At which pressure does MgGeO3 (C2/c) attain a minimum direct gap of 2.804 eV within 0.008 eV? I address this question with PBE in VASP. For this question I was limited to 0, 1.5, 3, 4.5 and 6 GPa.

I start at 0 GPa and obtain 2.645 eV. My first result, obtained at one limit of the settings, was below the target. With only one direction left to explore, I ran 1.5 GPa next and obtained 2.684 eV. A straight line through the last two runs reaches the target at about 6.1 GPa. The nearest available setting is 6 GPa, which gives 2.805 eV. This matches the target of 2.804 eV within the tolerance, so I stopped the search after three runs.